### Volume per atom across crystals that contain gallium: a screening study

One candidate at a time, the volume per atom of 15 crystals that contain gallium is calculated with PET-OMAD-S in UPET 0.3.1 until one lies within 0.600 Å³ of 31.968 Å³.

The table below lists the mean atomic mass, already known, for each candidate.

| candidate | mean atomic mass (u) |
|---|---|
| Sc3Ga2InN6 (P3m1) | 39.43 |
| AlGa2InAs3N (Cm) | 65.00 |
| AlGaIn4N6 (Cm) | 53.34 |
| Al3GaBi4 (P-43m) | 123.32 |
| GaAlP2 (Ima2) | 39.66 |
| GaInTl2Se4 (I-42m) | 113.65 |
| Ga2TeS (R-3m) | 74.78 |
| Sc2AlGaIn2N6 (Cm) | 41.69 |
| GaAuPdSb (P3m1) | 123.72 |
| AlGa3As2P2 (P-1) | 55.99 |
| AlGa3Sb4 (Cc) | 90.40 |
| Al3Ga2AsN4 (R3m) | 35.13 |
| Ga3InAs4 (P-4m2) | 77.96 |
| BaGa5 (P6/mmm) | 80.99 |
| Ga6AsP5 (P3m1) | 54.01 |

For crystals that contain gallium, earlier results point to a link: a higher mean atomic mass usually comes with a larger volume per atom. The search uses this as a guide.

First in line is Ga3InAs4, whose volume per atom is 24.050 Å³. With the result too low, Al3GaBi4 is chosen for its higher mean atomic mass of 123.32 u. It yields 31.982 Å³. That value lies close enough to 31.968 Å³, and this crystal ends the search after two runs.